## Tuning the minimum direct gap of K2S (antifluorite) through the thickness of a film with (111) faces

This search targets a minimum direct gap of 2.639 eV (within 0.008 eV) for K2S (antifluorite) by varying the thickness of a film with (111) faces. All runs use r2SCAN in GPAW. Calculations were feasible at 4.3, 8.6, 12.9 and 17.2 Å and at no other setting.

A first calculation at 4.3 Å results in 2.499 eV.

My first result, obtained at one limit of the settings, was below the target. With only one direction left to explore, I ran 12.9 Å next and obtained 2.641 eV.

This is close enough to 2.639 eV to meet the tolerance, and I stopped there.